Here's a search for the strain along [1-100] under uniaxial stress at which Li2ZnCdP2 (R3m) has a minimum direct gap of 0.84 eV (tolerance 0.01 eV). All runs are PBE, done in GPAW. Keep in mind that runs are only possible at -4.5, -3, -1.5 and 0 %, so the answer has to be one of those settings.

The first run, at 0 %, gives 0.87 eV. Since the first run used an extreme setting and its value was too high, the search can only move one way from there. The next run, with -1.5 %, gave 0.85 eV. Good enough, as it's inside the tolerance, and the search ends there.